The task is to find, among 11 crystals of space group P31m that contain arsenic, one with a mean nearest-neighbour distance of 2.544 Å within 0.040 Å. Candidates are calculated one by one with PET-OMat-S in UPET. The mean atomic mass of each candidate is already known:

```
candidate,mean atomic mass (u)
B6As2PN3,23.97
AlGa5As6,68.76
Ca3Zn6BiAs3P2,67.21
Al2GaIn3Sb3As3,88.18
B6AsP2N3,20.31
Al3In3SbAs3P2,69.49
Ca3Zn6Bi2As3P,79.08
AlGa2In3As6,80.03
AlGa2In3Sb3As3,91.74
Ga3B2SbAs3N3,51.61
Al3GaB2As6,51.82
```

Among crystals of space group P31m that contain arsenic, a higher mean atomic mass has mostly gone with a larger mean nearest-neighbour distance in earlier results, and the search uses this as a guide.

The search starts with Ca3Zn6Bi2As3P, which gives 2.650 Å. The value is too high. With a lower mean atomic mass of 69.49 u, Al3In3SbAs3P2 is next and gives 2.520 Å. The result lies within the tolerance, so this crystal is the one sought. The search took two runs.